Which of 8 crystals of four elements has an effective hole mass of 1.24 mₑ, within 0.06 mₑ? The effective hole mass is calculated with optB88-vdW in CP2K, one candidate at a time. The crystal structures come from an earlier relaxation with PBEsol. Earlier calculations supply the following values of band gap:

```json
[
  {"candidate": "KAlSiO4 (P6_3)", "band gap (eV)": 4.5},
  {"candidate": "Sc3AlInN5 (Imm2)", "band gap (eV)": 1.1},
  {"candidate": "Ti2Pt2SiGe (R3m)", "band gap (eV)": 1.0},
  {"candidate": "Al7GaSb4As4 (Cm)", "band gap (eV)": 0.5},
  {"candidate": "SrSc2HfO6 (Imm2)", "band gap (eV)": 3.9},
  {"candidate": "YScGa2N4 (R3m)", "band gap (eV)": 0.7},
  {"candidate": "Mg3Cd5SeS7 (P3m1)", "band gap (eV)": 1.2},
  {"candidate": "LaTa2AgO7 (I-4m2)", "band gap (eV)": 1.3}
]
```

In earlier results for crystals of four elements, band gap and effective hole mass mostly rise together, a larger band gap coming with a larger effective hole mass. The next candidate is chosen accordingly. For YScGa2N4, the first candidate, the effective hole mass is 0.53 mₑ. That is too low, so a crystal with a larger band gap comes next: Mg3Cd5SeS7, with 1.2 eV. It gives 0.45 mₑ. The result for Mg3Cd5SeS7 moved away from the target, against the rule of thumb, so the band gap is not all that counts. The search goes on. Since the value falls short of the target, SrSc2HfO6 was taken next because of its larger band gap of 3.9 eV. The result is 1.21 mₑ. Being close enough to 1.24 mₑ, this crystal ends the search.